# Which of the crystals of four elements has the required longitudinal speed of sound

Among 16 crystals of four elements, we want the one whose longitudinal speed of sound lies within 0.20 km/s of 5.26 km/s. We calculate the longitudinal speed of sound for one candidate at a time with MACE-MPA-0, using MACE 0.3.16.

The candidates and their known mean atomic mass are listed below.

```
candidate   structure  mean atomic mass (u)
HfMoTe2Se2       P2/m                 114.6
Sc2Ga5InN8      P-42m                  41.6
CaLa2SiO6         R-3                  44.2
CaTiTeO2       P4/mmm                  49.5
Cd3Hg3SeS5       P3m1                  98.2
TiSiN2O            Cc                  24.0
Ti2TaNbO8        Pmmm                  41.5
Sc2GaInSe6      P-6m2                  74.8
Ca4AsPO          I4mm                  40.3
GdYH2O4            Pm                  39.0
Y2TaNbO8         Immm                  48.3
RbK3Sn2I12         P1                 109.1
Zr2Ta3NbN3         Cm                  95.6
Rb2K2Br2O      I4/mmm                  60.7
SrNb2PbO6       Fm-3m                  57.7
Ga5AsP3N          R3m                  53.0
```

Earlier results for crystals of four elements show that those with a higher mean atomic mass mostly have a lower longitudinal speed of sound. We use this to guide the choice of the next candidate.

1. We start with HfMoTe2Se2. It gives 2.64 km/s.
2. The result falls short, so we pick Sc2GaInSe6, with a lower mean atomic mass of 74.8 u. Its result is 3.90 km/s.
3. According to a straight line through the two most recent results, the target corresponds to a mean atomic mass of about 31.8 u. The candidate closest to this value is GdYH2O4, with 39.0 u, and it produces 5.77 km/s.
4. A straight line through the last two results suggests a mean atomic mass near 48.8 u. Y2TaNbO8, at 48.3 u, is the nearest remaining candidate and yields 6.69 km/s.
5. The result for Y2TaNbO8 moved away from the target, against the rule of thumb, so mean atomic mass is not all that counts. The search continues. Since the value is too high, the next choice is Rb2K2Br2O, whose mean atomic mass of 60.7 u is higher. It yields 2.90 km/s.
6. The last two results, joined by a straight line, indicate a mean atomic mass of about 53.0 u. The next candidate is therefore Ga5AsP3N, whose mean atomic mass of 53.0 u is closest, and the calculation gives 5.25 km/s.

That meets the requirement, and this crystal is the one the search was after. The search took six runs.